**Which biaxial strain in the (110) plane gives Ba2TaInO6 (P4/mmm) the mean nearest-neighbour distance we want**

At what biaxial strain in the (110) plane does the mean nearest-neighbour distance of Ba2TaInO6 (P4/mmm) come to 2.2025 Å (within 0.0007 Å)? To find out, we ran PET-OMat-S calculations in UPET. The available settings are -1.5, -1, -0.5 and 0 %, and no others can be run.

Starting at -0.5 %, we get 2.2004 Å. The value so far is too low. Since stretching a crystal usually moves its atoms apart, the next setting to try is 0 %, and it gives 2.2041 Å. Neither -0.5 % nor 0 % gets within the tolerance, even though the target of 2.2025 Å lies between their results and no other setting sits between them. 0 % comes closest with 2.2041 Å. Drawing a straight line between the two results gives about -0.22 % for the target.